The static permittivity of MgZnO2 (P3m1) depends on the biaxial strain in the (0001) plane. Runs with PBE in VASP are used to find where it comes to 7.85, within 0.05. Runs can only be done at -1.5, 0, +1.5 and +3 %. Nothing in between is available.

We start at +3 % and obtain 8.60. With the first run at an extreme setting giving too high a value, there was only one way to go, and 0 % was run next, giving 7.86. That is close enough to the target of 7.85, so the search stops here after two runs.